To find which of 9 crystals of space group P6_3/mmc has a maximum zone-centre phonon frequency without LO shift of 262 cm⁻¹ within 20 cm⁻¹, I calculated the maximum zone-centre phonon frequency without LO shift for one candidate at a time with MACE-MPA-0 in MACE. From earlier calculations we already know the mean nearest-neighbour distance of each candidate:

| candidate | mean nearest-neighbour distance (Å) |
|---|---|
| Ta3CrC2 | 2.2903 |
| NaGaO2 | 2.0596 |
| InAuO2 | 2.1111 |
| RbYTe2 | 3.2624 |
| InCuO2 | 1.9466 |
| RbVCl3 | 2.6966 |
| InAgO2 | 2.1516 |
| Nb2SbC | 2.4089 |
| AlInO3 | 1.9541 |

A rule of thumb from earlier work on crystals of space group P6_3/mmc: where the mean nearest-neighbour distance is larger, the maximum zone-centre phonon frequency without LO shift is mostly lower. This guides the choice here.

The first candidate is Nb2SbC, and its maximum zone-centre phonon frequency without LO shift comes out at 500 cm⁻¹.

Too high. A larger mean nearest-neighbour distance should help, so RbVCl3 is next, with a mean nearest-neighbour distance of 2.6966 Å, and it gives 256 cm⁻¹.

So this crystal is the one, found after two runs.